For LiF (wurtzite), the biaxial strain in the (0001) plane giving a mean nearest-neighbour distance of 1.862 Å within 0.001 Å is located by calculations with WC in Quantum ESPRESSO 7.5. Runs can be performed at -2, -1, 0, +1 and +2 %, and at no other setting.

At 0 %, the first run yields 1.870 Å.

It is known that stretching a crystal usually moves its atoms apart. As the value was too high, the search moved to −2 %, and the result was 1.854 Å.

From a straight line through the two latest runs, the target lies at about −1.0 %. The nearest setting available is −1 %. It gives 1.862 Å.

This meets the target: at −1 %, the value is 1.862 Å, found after three runs.